### Pressure as a handle on the lattice parameter a of Al3InN4 (P-43m)

Here's the question: at which pressure does the lattice parameter a of Al3InN4 (P-43m) reach 4.551 Å, to within 0.002 Å? We answer it with PBE calculations in GPAW. The runs available to us cover 0, 1.5, 3 and 4.5 GPa, and nothing in between.

Starting with 0 GPa, the result is 4.562 Å.

With the value too high, and given that pressure usually shortens the lattice parameters, the next setting to try is 3 GPa. It gives 4.537 Å.

A linear estimate from the last two runs points to about 1.3 GPa. Taking the nearest available setting, 1.5 GPa, we get 4.550 Å.

Close enough to 4.551 Å, and the search ends after three runs.

To keep track, the table below lists every run in the order we made them.

```
pressure (GPa)  a (Å)
0               4.562
3               4.537
1.5             4.550
```